This search fixes the pressure for which CdPbS2 (P3m1) reaches a lattice parameter a of 4.214 Å, give or take 0.004 Å. Calculations: PBE, CP2K. The only settings we can calculate are 0, 0.5, 1, 1.5 and 2 GPa.

The run at 0 GPa gives 4.277 Å.

We know that pressure usually shortens the lattice parameters. With the value too high, the next setting is 1 GPa, and it returns 4.236 Å.

We fit a straight line to the last two runs, which hits the target near 1.54 GPa. The run at 1.5 GPa, closest to that, gives 4.217 Å.

This meets the target of 4.214 Å, so no further runs are needed.